Our question is simple to state: what strain along [11-20] under uniaxial stress brings the volume per atom of CdS (wurtzite) to 24.696 Å³, to within 0.009 Å³? Calculations with PBEsol in VASP 6.6.1 will tell us. Runs are available at -2.4, -1.6, -0.8 and 0 % and at no other settings.

A first calculation at 0 % yields 24.817 Å³. The value so far is too high. We know that stretching a crystal usually gives it more volume, so the next setting to try is -0.8 %. It gives 24.761 Å³. A straight line through the last two runs reaches the target at about -1.73 %. The nearest available setting is -1.6 %, which gives 24.700 Å³. This result is close enough to the target, so the search stops after three runs.